So for Al5Ga2InN8 (P-42m), we're looking for the biaxial strain in the (001) plane where the mean nearest-neighbour distance comes out at 1.9245 Å, within 0.0006 Å. The runs are PET-OMat-S, done in UPET. The choices are -1.5, -1, -0.5 and 0 %. Those are the only settings we can run.

Let's begin at -0.5 %. We get 1.9292 Å. Our value is too high. Because stretching a crystal usually moves its atoms apart, the next step is -1 %. It gives 1.9260 Å. Good direction. Not enough, though. We push on to -1.5 % and get 1.9229 Å. Look at -1.5 % and -1 %. They are next to each other, and 1.9245 Å lies between their results. But neither is within the tolerance. -1 % is closer, with 1.9260 Å. If we join the two results with a straight line, we reach 1.9245 Å at roughly -1.24 %.